**Finding the biaxial strain in the (001) plane that gives HfO2 (P4_2/nmc) a set strain normal to the plane**

Find, with CHGNet 0.3.0 in the chgnet package, the biaxial strain in the (001) plane that gives HfO2 (P4_2/nmc) a strain normal to the plane of -0.8 % within 0.1 %. The available settings are -2, -1, +1 and +2 %, and no others.

The first run, at +2 %, gives -1.3 %. Value too low. Since a crystal that is stretched in a plane usually gets thinner across it, next: +1 %, giving -0.8 %. The result is close enough to -0.8 %, so the search is complete after two runs.